Which of 9 crystals of space group R-3m that contain germanium has a density of 2.9 g/cm³, within 0.2 g/cm³? To find out, the density is calculated with PBE in VASP 6.6.1, one candidate at a time. Each candidate comes with a known mean atomic mass, collected in the table below.

| candidate | mean atomic mass (u) |
|---|---|
| AuHg2PtGe2 | 156.41 |
| GeBi2Te2S2 | 115.70 |
| Ge3SnBi4O14 | 63.48 |
| Si4Ge | 36.99 |
| ZnGeS2 | 50.53 |
| PtGe | 133.86 |
| GeSnO2 | 55.83 |
| Cu5Ge2 | 66.14 |
| GeC | 42.32 |

In earlier calculations on crystals of space group R-3m that contain germanium, a higher mean atomic mass has mostly been accompanied by a higher density, which gives the search a sensible direction. First in line is GeBi2Te2S2, with a calculated density of 6.9 g/cm³. Being too high, the result points towards a lower mean atomic mass, so ZnGeS2 is tried next. Its mean atomic mass is 50.53 u, and it yields 4.6 g/cm³. That is too high, so the next candidate should have a lower mean atomic mass: Si4Ge, with 36.99 u. It gives 2.9 g/cm³. This result is close enough to the target of 2.9 g/cm³, which makes this crystal the one sought.